**On the pressure required for a prescribed lattice parameter c of ReSnS4 (P2/m)**

For ReSnS4 (P2/m), the pressure is sought that yields a lattice parameter c of 6.5415 Å, with a tolerance of 0.0040 Å. Answers are obtained from rev-vdW-DF2 calculations carried out with VASP 6.6.1. Calculations could be carried out only at 0, 2, 4 and 6 GPa.

A first calculation is made at 0 GPa, giving 6.5683 Å.

The value obtained so far is too high. Since pressure usually shortens the lattice parameters, the next run used 4 GPa, which gave 6.5129 Å.

A linear estimate based on the last two runs places the target near 1.9 GPa. The closest available setting is 2 GPa, which yields 6.5395 Å.

This falls within the tolerance, and the search is accordingly concluded.